Finding the share of Ti replaced by Bi that gives TiSe2 (sheet) a chosen work function

We want to find the share of Ti replaced by Bi at which TiSe2 (sheet) has a work function of 5.803 eV, to within 0.009 eV. The calculations are done with optB88-vdW in Quantum ESPRESSO 7.5. Before these calculations, all structures were relaxed with PBEsol. In this protocol, the allowed settings are fixed to 0, 8.33, 14.29 and 25 %. Intermediate settings cannot be run.

We begin with 14.29 %, which yields 5.776 eV.
The value is below the target. A single run does not show the direction, so we try 8.33 % next and obtain 5.622 eV.
The last step took us further from the target. Going to the other side, at 25 %, gives 5.823 eV.
The search ends without a match. The settings 14.29 % and 25 % are neighbours, and the target of 5.803 eV lies between their results, but neither result is within the tolerance. The closer of the two is 25 %, with 5.823 eV. A straight line between the two results reaches the target at about 20.4 %.